### Adjustment of biaxial strain in the (110) plane to reach a set mean nearest-neighbour distance for Cu2ZnSnS4 (I-4)

For Cu2ZnSnS4 (I-4), the biaxial strain in the (110) plane giving a mean nearest-neighbour distance of 2.339 Å, to within 0.001 Å, was sought through a series of calculations with PET-OMat-S in UPET 0.3.1. Calculations could be carried out only at 0, +0.8, +1.6 and +2.4 %.

The first run, at +1.6 %, gave 2.353 Å.

The value so far was too high. Since stretching a crystal usually moves its atoms apart, the next run used 0 %, which gave 2.339 Å. With this value inside the tolerance, the search was complete after two runs.